## Identifying a crystal of specified volume per atom among crystals of three elements

Calculations with PBEsol, performed in the unnamed code for one candidate at a time, are used to find which of 9 crystals of three elements has a volume per atom of 14.83 Å³ to within 0.50 Å³.

As a basis for the selection, the table lists the previously known mean atomic mass of each candidate.

```
candidate          mean atomic mass (u)
ZnBeS2 (R3m)                         35
MnFeB2 (Pmn2_1)                      33
Ge2TeSe (R-3m)                       88
NbAl5Ir2 (I4/mmm)                    77
Ca2Ni2O5 (P4/mmm)                    31
ZrVN (P4/nmm)                        52
NbSi4C5 (Imm2)                       27
Ge2SnPb (Pmm2)                      118
VSiGe (I4mm)                         51
```

In earlier results for crystals of three elements, the crystals with a higher mean atomic mass mostly also have a larger volume per atom. The search makes use of this. The first calculation, for Ge2SnPb, gives 30.05 Å³. Since the result is too high, the search moves to a lower mean atomic mass. The candidate VSiGe, whose mean atomic mass is 51 u, gives 13.38 Å³. A linear estimate from the two latest results gives a mean atomic mass of approximately 57 u. Of the candidates not yet calculated, ZrVN lies nearest at 52 u, and it yields 12.49 Å³. Contrary to expectation, the result for ZrVN moves away from the target. Since the mean atomic mass does not account for everything, the search is continued. Since the result is too low, the search moves to a higher mean atomic mass. The candidate NbAl5Ir2, whose mean atomic mass is 77 u, gives 14.80 Å³. This result matches the target within the tolerance, so the crystal is the one being looked for. The search required four runs.